Finding a match for a given band gap in crystals of space group Pm

Task: find which of 11 crystals of space group Pm has a band gap of 0.36 eV, within 0.09 eV. The band gap is calculated for one candidate at a time, with PBEsol in CP2K 2026.2. The crystal structures were relaxed beforehand with PBE.

Candidates and their known mean atomic mass:

```
candidate    mean atomic mass (u)
GaIn2BP4                       54
HfSi2N4                        42
Zn8Te3Se3S2                    75
Al5GaAs2P4                     40
HfSi5N8                        31
FeCo3Ni2P4                     47
Si8Ge7C                        47
ZrSi2GeO8                      29
TiSi2SnO8                      29
Pt3IrSi4                      111
CoPtRu2Si4                     71
```

Earlier results on crystals of space group Pm are used here. In that group, the band gap is mostly smaller where the mean atomic mass is higher.

1. Run 1 is Pt3IrSi4. The band gap comes out at 0.00 eV.
2. The result is below target. We move to a lower mean atomic mass and pick Zn8Te3Se3S2 (75 u). Result: 0.30 eV.

This is the crystal that was looked for. The search ends after two runs.